## Dependence of the mean nearest-neighbour distance of TaNb2N3 (R32) on thickness of a film with (10-10) faces

The question is at which thickness of a film with (10-10) faces the mean nearest-neighbour distance of TaNb2N3 (R32) comes to 2.1375 Å to within 0.0020 Å. It is answered by calculations with PET-MAD-S 1.6 in UPET. Only the settings 4.4, 5.9, 7.3 and 8.8 Å are available for the calculations.

The first run is made at 4.4 Å and gives 2.1012 Å.

Since the result at the extreme setting was already too low, the search continues on the one remaining side with 7.3 Å, which gives 2.1372 Å.

At 7.3 Å, with 2.1372 Å, the target is met. The search took two runs.